Goal: find the pressure that brings the mean nearest-neighbour distance of Sn2Te6C (C222) to 2.4574 Å within 0.0020 Å, using r2SCAN calculations in the unnamed code. The settings open to me are 0, 1, 2 and 3 GPa. Nothing in between can be run.

The first run, at 2 GPa, gives 2.4432 Å. It is known that pressure usually brings the atoms closer together. The value I have is too low, so I stepped to 0 GPa on the appropriate side and obtained 2.4718 Å. From the last two runs, a linear estimate points to about 1.0 GPa, so I chose 1 GPa as the nearest available setting. It gives 2.4564 Å. That meets the target within tolerance. I ended the search after three runs.